Target: a mean nearest-neighbour distance of 2.739 Å, within 0.030 Å, from a pool of 13 crystals that contain zinc. Each run covers one candidate, using PBEsol in VASP 6.6.1.

The candidates and their known mean atomic masses are as follows.

| candidate | structure | mean atomic mass (u) |
|---|---|---|
| ZnCu2SiSeS3 | Cm | 49.5 |
| Zn2GePbO6 | R3 | 50.7 |
| Zn2CoO3 | Imm2 | 39.6 |
| Cu2ZnSnS4 | Pmn2_1 | 54.9 |
| Zn4Si3SnP8 | C2 | 44.5 |
| Zn6Cd6TeSe2S9 | P31m | 68.4 |
| Sr2ZnOsO6 | Fm-3m | 52.7 |
| Ba2ZnHgO4 | P4/mmm | 75.6 |
| ZrZn3 | P6_3/mmc | 71.8 |
| ZnGe2O5 | Cmcm | 36.3 |
| ZnAlPt6 | P4/mmm | 157.9 |
| Zn3Cd2HgS6 | Pm | 67.8 |
| Zn5CdTe6 | P31m | 100.4 |

The choice is guided by earlier results for crystals that contain zinc: where the mean atomic mass is higher, the mean nearest-neighbour distance is mostly larger as well. First up is Zn3Cd2HgS6: 2.383 Å. With the result too low, we turn to Zn5CdTe6, which has a higher mean atomic mass (100.4 u). Result: 2.640 Å. The value lies below the target. Next is ZnAlPt6, whose mean atomic mass of 157.9 u is higher, and it gives 2.729 Å. Here the search ends, since this is the crystal that was looked for.